**Finding the biaxial strain in the (0001) plane that gives MgAl2C2 (P-3m1) the wanted minimum direct gap**

At which biaxial strain in the (0001) plane does the minimum direct gap of MgAl2C2 (P-3m1) reach 4.39 eV, within 0.01 eV? We answer this with calculations using GLLB-SC in GPAW. Before these calculations, the crystal structures had been relaxed with a different method, PBEsol. The available settings are -1.2, 0, +1.2 and +2.4 %, and runs can only be done at these values.

The first run, at +2.4 %, gives 4.18 eV. Here is what we know so far: the first run used the end of the range, and its value is too low. The remaining settings all lie on one side of it. Trying +1.2 % next, we get 4.29 eV. If we draw a straight line through the last two results, it hits the target at about +0.1 %. We run the nearest available setting, 0 %, and get 4.39 eV. That meets the target: at 0 %, the value is 4.39 eV. We needed three runs to get here.